Among 11 crystals that contain gallium, we look for one with a mean nearest-neighbour distance within 0.0300 Å of 2.3960 Å. Calculations with r2SCAN in VASP 6.6.1 are run for one candidate at a time. For all candidates, the mean atomic mass is known in advance:

| candidate | structure | mean atomic mass (u) |
|---|---|---|
| AlGaInAsP2 | Cm | 58.1 |
| Ga2Au | antifluorite | 112.1 |
| AlGa2In5Te8 | C2 | 110.1 |
| Li2Ga5 | P4/mbm | 51.8 |
| LiGaO2 | P6_3/mmc | 27.2 |
| GaCd4CuO6 | P2/m | 56.6 |
| Ga6Sb3AsP2 | Pm | 76.7 |
| AlGa2N3 | Imm2 | 34.7 |
| YGaO3 | cubic perovskite | 41.3 |
| Al3GaIn2Sb2As4 | C2 | 77.0 |
| Ga2S3 | Imm2 | 47.1 |

Earlier results for crystals that contain gallium show that those with a higher mean atomic mass mostly have a larger mean nearest-neighbour distance. This guides the choice. The first candidate is Ga2S3, with a mean nearest-neighbour distance of 2.2492 Å. Since the value is too low, we choose AlGaInAsP2, whose mean atomic mass is higher, at 58.1 u. Its result is 2.4133 Å. Since this result lies within the tolerance, this crystal is the one sought.